The aim is to find the pressure at which the lattice parameter a of MoC (WC type) reaches 2.8588 Å, within 0.0020 Å. This is determined from PET-OMAD-S calculations in UPET 0.3.1. The available settings are limited to 0, 2.5, 5 and 10 GPa.

A first run at 0 GPa yields 2.8920 Å.
The next run uses 2.5 GPa and gives 2.8836 Å. It was chosen because the value so far is too high and pressure usually shortens the lattice parameters.
The linear estimate from the last two runs is about 9.9 GPa. The closest setting that can be run is 10 GPa, and it gives 2.8597 Å.
This run is within the tolerance. No further settings are tried.

The table below lists all runs described above in the order they were performed.

| pressure (GPa) | a (Å) |
|---|---|
| 0 | 2.8920 |
| 2.5 | 2.8836 |
| 10 | 2.8597 |